Goal: which of 14 crystals that contain arsenic has an effective electron mass of 0.273 mₑ, within 0.020 mₑ? Effective electron mass calculated one candidate at a time, with PBEsol in the unnamed code. Band gap of the candidates, from earlier calculations:

| candidate | band gap (eV) |
|---|---|
| Al2AsP (Pm) | 1.19 |
| FeAsS (P2_1/c) | 0.81 |
| Cd2Ge2AsP3 (C2) | 0.52 |
| Al3AgAs2Se2 (P-4m2) | 1.00 |
| Na4HgAs2 (R-3m) | 0.52 |
| CaBiAsO6 (P312) | 1.68 |
| Mg2GeSnAs2P2 (C2) | 1.04 |
| LuAsO4 (I4_1/amd) | 3.82 |
| Cd2AsP3 (C2) | 0.62 |
| ScAlIn4As6 (P3m1) | 0.42 |
| ZnCdSi2As4 (I-4) | 0.83 |
| AlGa4As5 (R3m) | 0.59 |
| Ga7As6P (R3) | 0.61 |
| Ga3AsP2O12 (C2) | 3.82 |

We pick using a trend seen before in crystals that contain arsenic. Those with a larger band gap mostly have a larger effective electron mass. The trend is not assumed beyond crystals that contain arsenic. Run 1 is ScAlIn4As6. Its effective electron mass comes out at 0.055 mₑ. This is below the target, so a crystal with a larger band gap is next: FeAsS, with 0.81 eV. It gives 2.719 mₑ. Too high. Next comes Cd2Ge2AsP3, whose band gap is smaller at 0.52 eV. Its result is 0.051 mₑ. Under target, so larger band gap next. Candidate Cd2AsP3, band gap 0.62 eV. Result: 0.280 mₑ. That matches the target of 0.273 mₑ. This is the crystal we looked for.